### Formation energy of La3LuO6 (Cm) as a function of share of La replaced by Y

Calculations with PBE in CP2K are used to locate the share of La replaced by Y at which the formation energy of La3LuO6 (Cm) equals -3.371 eV/atom to within 0.008 eV/atom. Runs are available only at 0, 33.3, 66.7 and 100 %.

The search starts at 0 %, where the value is -3.334 eV/atom. A run at one limit of the range gave a value that is too high. The search can only move inward from there. Next comes 33.3 %, with a result of -3.374 eV/atom. The value falls inside the tolerance, and the search ends here.